# How the share of Se replaced by S controls the density of TlSe (I4/mcm)

The question here is at which share of Se replaced by S the density of TlSe (I4/mcm) reaches 7.837 g/cm³, within 0.030 g/cm³, and we answer it with r2SCAN calculations in VASP 6.6.1. Keep in mind, though, that runs are possible at 0, 25, 50, 75 and 100 % and nowhere in between.

We start at 75 %, which gives 7.508 g/cm³.

The value falls short, and with only one point we don't know which way to go. A second run at 25 % gives 7.839 g/cm³.

That result is within the tolerance, and the search ends.